This section looks for the biaxial strain in the (10-10) plane that gives GaSb (wurtzite) a maximum zone-centre phonon frequency without LO shift of 226 cm⁻¹, allowing a tolerance of 1 cm⁻¹. The calculations were carried out with PBEsol in VASP. In practice, runs were possible at the following settings and no others: -3, -2, -1 and 0 %.

At -3 %, the first calculation gives 235 cm⁻¹. The first run used the setting at one end of the available range, and the value it gave was too high. This meant that only the settings on one side of it were left to try, so the next run used -1 %, which gave 226 cm⁻¹. Since this is within the tolerance, the search stopped at this point, having taken two runs.